Among 10 crystals that contain chlorine, a crystal with a formation energy of −2.0934 eV/atom, within 0.0500 eV/atom, was sought. Candidates were calculated one after another with PBEsol+D3(BJ) in GPAW 26.7.0.

Before the search, the volume per atom of each candidate was known from earlier calculations. The values were these.

| candidate | volume per atom (Å³) |
|---|---|
| NaICl2 (R-3m) | 27.1 |
| CuCl2 (fluorite) | 17.8 |
| CsICl2 (R-3m) | 31.7 |
| SrCaAsCl (Pmmm) | 26.3 |
| CsCl (rock salt) | 38.9 |
| CsBa2PCl2 (P-6m2) | 34.4 |
| LiICl2 (R-3m) | 28.8 |
| Mg2PCl (R3m) | 23.6 |
| Al2Se2BrCl (Pmm2) | 21.3 |
| Na2BrCl (R-3m) | 22.6 |

In earlier results for crystals that contain chlorine, those with a larger volume per atom had mostly shown a lower formation energy. The candidates were selected on this basis. The first candidate was Mg2PCl, with a formation energy of −0.8300 eV/atom. This was too high, so a crystal with a larger volume per atom came next: CsCl, with 38.9 Å³. It gave −2.1525 eV/atom. Since the value was below the target, the search moved to a smaller volume per atom with CsBa2PCl2, at 34.4 Å³, which gave −1.8016 eV/atom. After three runs, the search was closed with no crystal found. The guiding rule and the earlier results placed the volume per atom of the wanted crystal between 34.4 Å³ and 38.9 Å³. No candidate left to try lay in this interval. The nearest value obtained was −2.1525 eV/atom, for CsCl.